For GaAs (zinc blende), the question is which share of Ga replaced by Al gives a density of 5.0 g/cm³, to within 0.1 g/cm³. It is answered with GFN1-xTB calculations in tblite. The available settings are limited to 0, 25, 50 and 75 %.

Starting at 50 % gives 4.5 g/cm³.

The value is too low. With only one run the direction is unknown, so a second run follows at 0 %, giving 5.0 g/cm³.

That is close enough to 5.0 g/cm³, and the search finishes here.